**Screening crystals that contain magnesium for a target volume per atom**

To find which of 11 crystals that contain magnesium reaches a volume per atom of 19.7 Å³, to within 0.6 Å³, the candidates go through LDA calculations in VASP 6.6.1 one at a time. For each candidate, the table below gives its mean atomic mass, which is known beforehand.

```
candidate,structure,mean atomic mass (u)
MgHfSb2,R-3m,112
Mg2VO4,spinel,23
Tm4MgHgS8,F-43m,83
Y3MgTl2,P-3m1,117
Mg5CdTe3S3,P3m1,59
EuMg2Cu9,P6_3/mmc,64
CaMg3O8,R-3,20
LaMgSi,I4_1md,64
CeMg2Cu9,P6_3/mmc,63
MgZn3O4,P-43m,36
MgZn5O6,P3m1,37
```

Among crystals that contain magnesium, a higher mean atomic mass has mostly gone with a larger volume per atom in earlier results, and the search uses this to pick candidates.

The first candidate is Mg5CdTe3S3, with a volume per atom of 26.9 Å³.

Since the result is too high, the search turns to Mg2VO4, whose mean atomic mass is lower at 23 u. Its result is 10.0 Å³.

If the last two results are joined by a straight line, the target falls at a mean atomic mass of roughly 44 u. Of the remaining crystals, MgZn5O6 (37 u) is nearest, and it yields 11.4 Å³.

Mg5CdTe3S3 gave the closest result, 26.9 Å³, but it does not settle the question. The runs so far and the rule guiding the search suggest that the crystal in question would have a mean atomic mass from 37 u to 59 u. No untried candidate falls within those bounds, so the search ends here without a hit.